At which pressure does the lattice parameter c of Cd3Te2S (Cm) reach 9.10 Å, within 0.01 Å? Calculations with optB88-vdW in SIESTA are used to answer this. Calculations are available at 0, 0.5, 1 and 2 GPa and at no other settings.

At 2 GPa, the starting point, the result is 8.98 Å. With the current result too low, the next step follows from the fact that pressure usually shortens the lattice parameters. That step is 0.5 GPa, and its value is 9.06 Å. According to a straight line through the two most recent results, the target lies at about −0.25 GPa. Since the nearest setting available is 0 GPa, the next run is made there and gives 9.09 Å. Here the result agrees with the target of 9.10 Å to within the tolerance, and the search closes after three runs.

For reference, the table below lists every run in the sequence in which it was made.

| pressure (GPa) | c (Å) |
|---|---|
| 2 | 8.98 |
| 0.5 | 9.06 |
| 0 | 9.09 |